### Searching crystals that contain selenium for a target volume per atom

We calculate the volume per atom of 11 crystals that contain selenium one after another, with PBE+U in VASP 6.6.1, until one lands within 0.80 Å³ of 14.11 Å³. The table gives the known mean atomic mass of each candidate.

| candidate | mean atomic mass (u) |
|---|---|
| Eu3B2Se6 (C2/c) | 86.48 |
| V2InSe2O10 (P1) | 35.64 |
| Li2MnSeO6 (Pnn2) | 24.38 |
| CsGdMnSe3 (Cmcm) | 97.00 |
| NbVSeO6 (Ima2) | 35.42 |
| Gd2PbSe4 (I-42d) | 119.65 |
| CsMnSe2O8 (C2) | 39.48 |
| RbGdSiSe4 (P2_12_12_1) | 83.81 |
| EuHo2Se3S (Pnma) | 107.26 |
| Na2Co2SeO6 (C2/m) | 30.80 |
| GdGaSe2O (Pca2_1) | 80.18 |

The choice follows a trend seen in earlier results for crystals that contain selenium. Those with a higher mean atomic mass mostly have a larger volume per atom. The candidate Na2Co2SeO6 goes first and gives 11.74 Å³. Since the value is too low, we choose CsMnSe2O8, whose mean atomic mass is higher at 39.48 u. Its result is 18.86 Å³. A linear estimate points to a mean atomic mass of roughly 33.69 u. The closest remaining candidate is NbVSeO6, with 35.42 u. It yields 14.45 Å³. The result matches the target of 14.11 Å³ within the tolerance. This is the crystal the search looks for.